From 12 crystals of space group I-4m2, a crystal is to be identified whose formation energy is -2.407 eV/atom, within 0.100 eV/atom. The formation energy is obtained one candidate at a time from MACE-MPA-0 calculations in MACE. Earlier calculations give the following values of mean nearest-neighbour distance for the candidates.

```
candidate  mean nearest-neighbour distance (Å)
SiGe5                                     2.44
NbGaO4                                    2.00
GaB2PN2                                   1.76
Ga2InAs2P                                 2.48
AlIn2Sb2N                                 2.46
YTi2TaO8                                  1.88
LaGeSn                                    2.88
GePb                                      2.99
RuMoN                                     2.03
ZrHfSi2O8                                 1.73
Mg2Zn3O5                                  2.00
LaGdSi4                                   2.61
```

The choice is guided by earlier results for crystals of space group I-4m2: where the mean nearest-neighbour distance is larger, the formation energy is mostly higher as well.

The search begins with ZrHfSi2O8. Its formation energy is calculated to be -3.323 eV/atom.

As the value falls short of the target, the next candidate should have a larger mean nearest-neighbour distance. This is NbGaO4, at 2.00 Å, which gives -2.376 eV/atom.

The search is thus complete: this crystal meets the requirement within the tolerance.